Pressure and the mean nearest-neighbour distance of K2Te (antifluorite)

Using CHGNet 0.3.0 in the chgnet package, I searched for the pressure at which K2Te (antifluorite) has a mean nearest-neighbour distance of 3.330 Å, within 0.010 Å. I can only run the calculation at the following settings: 0, 1, 2 and 4 GPa.

At 2 GPa, the first run gives 3.429 Å. The current value is too high. From physics, pressure usually brings the atoms closer together. The next setting is therefore 4 GPa, and there the value is 3.325 Å. With this result the search is finished, after two runs in total. Interpolated between the runs, the value of exactly 3.330 Å lies at about 3.90 GPa.